# Matching a target ionisation energy within a set of films that contain magnesium

Sought: which of 8 films that contain magnesium has an ionisation energy of 6.10 eV, within 0.07 eV. The ionisation energy is calculated with PBEsol in the unnamed code, one candidate at a time. Earlier calculations give the following values of band gap for the candidates.

```
candidate	crystal structure	film	band gap (eV)
Mg3Zn2CdO6(10-10)	P31m	10.0 Å	1.76
Mg5Zn10Te9S6(100)	–	11 Å, S at the surface	1.34
Mg2SiSnN4(100)	I-4	4.7 Å	0.88
MgHfIn2O6(11-20)	P-3m1	3.5 Å	2.12
MgTiO3(11-20)	R3c	7.6 Å	3.07
Sr2MgSb2(100)	Cmc2_1	4.7 Å	0.60
Mg2Cd3Te3Se2(010)	Cm	8.9 Å	1.83
MgVO3(010)	Cmcm	20.3 Å	0.64
```

Previous results for films that contain magnesium indicate that a larger band gap mostly comes with a higher ionisation energy. Candidates were chosen with this in mind. A first calculation, for Sr2MgSb2(100), gives 3.74 eV. The value lies below the target. A larger band gap is therefore sought, and MgHfIn2O6(11-20), at 2.12 eV, gives 6.23 eV. From a straight line through the two latest results, a band gap of about 2.04 eV is expected to meet the target. Mg2Cd3Te3Se2(010), with 1.83 eV, is nearest among the remaining ones. Result: 5.63 eV. Result of the search: no match. The band gap of the wanted crystal is bounded by the results so far and by the search rule to the range from 1.83 eV to 2.12 eV. The untried candidates include no crystal in this range. The closest value, 6.23 eV, was obtained for MgHfIn2O6(11-20).